# Finding the strain along [001] under uniaxial stress at which La2LuScO6 (Pm) reaches a chosen mean nearest-neighbour distance

This part asks at which strain along [001] under uniaxial stress the mean nearest-neighbour distance of La2LuScO6 (Pm) comes to 2.1988 Å, with a tolerance of 0.0004 Å. To answer this, calculations were run with PBE in VASP. It should be kept in mind that runs are possible only at -1, -0.5, 0, +0.5 and +1 %.

The value at 0 %, the first setting tried, is 2.1968 Å.

The current result is too low. From physics it is known that stretching a crystal usually moves its atoms apart. Following this, the next run used +1 % and gave 2.2004 Å.

Following a straight line through the last two points, the target should be reached at about +0.56 %. At +0.5 %, the closest setting available, the result is 2.1989 Å.

The result is within the tolerance, so the search is complete after three runs.